Calculations with PBEsol in Quantum ESPRESSO determine at which biaxial strain in the (100) plane the density of TiO2 (P2_1/c) reaches 4.389 g/cm³ within 0.010 g/cm³. Computations were restricted to 0, +1, +2 and +3 %.

The first run, at 0 %, gives 4.628 g/cm³. +1 % is chosen next because the value is too high and stretching a crystal usually lowers its density. It gives 4.561 g/cm³. From a straight line through the last two results, the target lies at about +3.6 %. We run at +3 %, the nearest setting available, and obtain 4.392 g/cm³. The target of 4.389 g/cm³ is thus met within tolerance, after three runs.